This page records a search for the pressure at which the volume per atom of Si3Ge7 (R3m) comes to 22.52 Å³, with a tolerance of 0.03 Å³. All runs use PBE in Quantum ESPRESSO 7.5. We can run calculations at 0, 0.5, 1 and 2 GPa and at no other settings.

The first run, at 0 GPa, gives 22.67 Å³.

So far the result is too high, and we know that pressure lowers the volume per atom. That points to 1 GPa as the next setting. It gives 22.35 Å³.

A straight line through the last two runs reaches the target at about 0.47 GPa. The nearest available setting is 0.5 GPa, which gives 22.51 Å³.

That is close enough to the target of 22.52 Å³, and the search stops after three runs.